At which biaxial strain in the (001) plane does the density of CoNi5 (C2/m) reach 8.66 g/cm³, within 0.02 g/cm³? We answer this with MEAM calculations in LAMMPS. The calculations can be run at -2, -1, 0, +1 and +2 % and at no other settings.

A first run at 0 % yields 8.89 g/cm³. Stretching a crystal usually lowers its density. With the value so far too high, the search continues at +1 %, which yields 8.77 g/cm³. From a linear estimate the target lies at about +1.9 %. Running at the nearest setting, +2 %, yields 8.66 g/cm³. This is within the tolerance, so the search ends.